Calculations with PBE in Quantum ESPRESSO 7.5 are used to find which of 13 crystals that contain boron has an effective hole mass of 0.701 mₑ to within 0.040 mₑ, treating one candidate at a time.

The band gap of each candidate is known from earlier calculations and is listed below.

```json
[
  {"candidate": "AuBS2 (I-42d)", "band gap (eV)": 1.35},
  {"candidate": "Al2B3As5 (C2)", "band gap (eV)": 0.99},
  {"candidate": "Sc4InB2N7 (Cm)", "band gap (eV)": 0.90},
  {"candidate": "AlIn3B2N6 (P31m)", "band gap (eV)": 0.76},
  {"candidate": "NaLi7B4O10 (P1)", "band gap (eV)": 4.49},
  {"candidate": "B4PN3 (Cm)", "band gap (eV)": 0.80},
  {"candidate": "Al5B2As5P2 (R3m)", "band gap (eV)": 0.39},
  {"candidate": "AlBO3 (R-3c)", "band gap (eV)": 5.86},
  {"candidate": "Sc2InBN4 (P3m1)", "band gap (eV)": 1.06},
  {"candidate": "Al2B4P5N (Cm)", "band gap (eV)": 0.96},
  {"candidate": "Al2GaBAs4 (P-42m)", "band gap (eV)": 0.48},
  {"candidate": "Y2Al3BN6 (P3m1)", "band gap (eV)": 1.20},
  {"candidate": "B4P3N (P-43m)", "band gap (eV)": 0.62}
]
```

For crystals that contain boron, the effective hole mass is mostly larger where the band gap is larger, according to earlier results. This relation informs the selection. For B4PN3, the first candidate, the result is 0.324 mₑ. As the value is too low, a candidate with a larger band gap is selected, namely AuBS2, with 1.35 eV. Its result is 0.623 mₑ. Because the result lies below the target, the choice falls on a crystal with a larger band gap, namely NaLi7B4O10 (4.49 eV). The calculated value is 2.919 mₑ. The search was closed after three runs. The range in which the sought band gap should lie, 1.35 eV to 4.49 eV, was inferred from the accumulated results and the guiding rule. No untried candidate falls within it. The closest result was 0.623 mₑ, obtained for AuBS2.